The question here is which of 13 films that contain tellurium has an electron affinity of 3.830 eV, within 0.050 eV, where the electron affinity is calculated with r2SCAN in VASP 6.6.1 one candidate at a time. Before these calculations, all structures were relaxed with PBE. Below is the band gap of every candidate as obtained in earlier calculations.

```
candidate          crystal structure    film  band gap (eV)
Pb3TeSe2(100)                   Immm  12.8 Å          1.323
Pb5TeS4(11-20)                  R-3m   8.6 Å          1.555
Ge2SnTeSe2(11-20)               P3m1   4.2 Å          1.227
TeO2(010)                 P2_12_12_1  10.2 Å          3.264
Sc2GeTe2Se2(100)                Imm2   8.6 Å          0.692
Cd5Te4S(11-20)                   R3m   6.9 Å          1.835
InTe(100)                     I4/mcm  12.9 Å          0.575
PbTe(110)                  rock salt  13.9 Å          1.112
Pb2TeS(11-20)                   R-3m   8.9 Å          1.494
CdTe(10-10)                 wurtzite  16.2 Å          1.481
GaInTe2(11-20)                  R-3m   4.3 Å          0.823
Pb3TeSeS(11-20)                 P3m1   4.4 Å          1.817
PtTeS(11-20)                    P3m1   3.8 Å          0.812
```

The choice is guided by a pattern seen in earlier results for films that contain tellurium: a larger band gap mostly comes with a smaller electron affinity. A first calculation for Pb2TeS(11-20) gives an electron affinity of 3.462 eV. Because the result is too low, we choose PbTe(110) next, whose band gap of 1.112 eV is smaller. Its value is 3.862 eV. This crystal meets the tolerance, and the search closes after two runs.